# Searching crystals that contain tin for a target minimum direct gap

Here the question is which of 10 crystals that contain tin gives a minimum direct gap of 1.195 eV. A deviation of 0.090 eV is allowed. The minimum direct gap is calculated candidate by candidate, using MS2 in VASP. The geometries were not relaxed in this step. They had been relaxed with PBEsol before.

For each candidate, the mean atomic mass is known in advance. It is shown below.

```
candidate    structure  mean atomic mass (u)
Ba2TiSnO6         Amm2                    54
HfSnO4           P-4m2                    60
HfSnPb2O6       P4/mmm                    81
SiSn       zinc blende                    73
Sn2CO6              C2                    38
ZrTiSn2O6         I4mm                    47
Cs2SnI5Br         I4mm                   122
TiSiSn2O8         P3m1                    37
Ba2TiSnO6       P4/mmm                    54
SnF2          P4_12_12                    52
```

Earlier results for crystals that contain tin show a trend. Those with a higher mean atomic mass mostly have a smaller minimum direct gap. This guides the choice.

The first calculation is for Ba2TiSnO6 (Amm2). It gives a minimum direct gap of 3.076 eV. The result is above the target. A crystal with a higher mean atomic mass is needed. HfSnPb2O6 has a mean atomic mass of 81 u, and it gives 2.557 eV. The value is too high. The next crystal, Cs2SnI5Br, has a higher mean atomic mass: 122 u. It gives 0.477 eV. Consider where the search now stands. Judging by the results and the search rule, the wanted mean atomic mass lies between 81 u and 122 u. Every candidate still untried falls outside this interval. The best result so far is that of Cs2SnI5Br. It reached 0.477 eV. The search therefore closes without a match.